**Searching crystals of space group P-43m for a wanted density**

Among 13 crystals of space group P-43m, which one reaches a density of 4.62 g/cm³ within 0.20 g/cm³? The density is calculated for a single candidate at a time, using PET-MAD-S 1.6 in UPET.

For every candidate we already know the mean atomic mass, given in the following table.

\begin{tabular}{lr}
\hline
candidate & mean atomic mass (u) \\
\hline
MgZn3S4 & 44 \\
Ta4GeC3 & 104 \\
InB3Sb4 & 79 \\
InB3P4 & 34 \\
BaNaIn3P4 & 70 \\
MgZn3Se4 & 67 \\
InB3N4 & 25 \\
Si5Sn3 & 62 \\
InB3As4 & 56 \\
Nb4Ge3C & 75 \\
Zn4SeS3 & 55 \\
AlB3N4 & 14 \\
ZrPtGe & 120 \\
\hline
\end{tabular}

To choose the next candidate, we rely on a trend seen in earlier results for crystals of space group P-43m: a higher mean atomic mass mostly comes with a higher density.

We start with AlB3N4, which gives 3.44 g/cm³. To bring the result up, we choose InB3P4, whose mean atomic mass is higher at 34 u. The calculation gives 3.78 g/cm³. From the last two results, a straight line reaches the target at a mean atomic mass of about 83 u. We take InB3Sb4 (79 u), the nearest remaining candidate, and get 6.01 g/cm³. Going by a linear estimate through the last two results, the target lies at a mean atomic mass near 51 u. Among the remaining crystals, Zn4SeS3 is closest with 55 u, and it gives 4.45 g/cm³. So this is the crystal in question, and no further candidates need to be checked.